# Setting the band gap of BaTe2 (I4/mcm) by variation of biaxial strain in the (001) plane

Task: find the biaxial strain in the (001) plane at which BaTe2 (I4/mcm) has a band gap of 0.402 eV (tolerance 0.008 eV). Calculations are run with PBE in FLEUR. The crystal structures had been relaxed beforehand with PBEsol. Calculations can be carried out at -1, 0, +1 and +2 % and at no other settings.

Run 1, at -1 %: 0.279 eV.

Since the first run, at the outermost setting, came out too low, the search is confined to the settings on one side of it. The next run, at +1 %, gave 0.399 eV. The target of 0.402 eV is met at +1 % (0.399 eV). Total: two runs.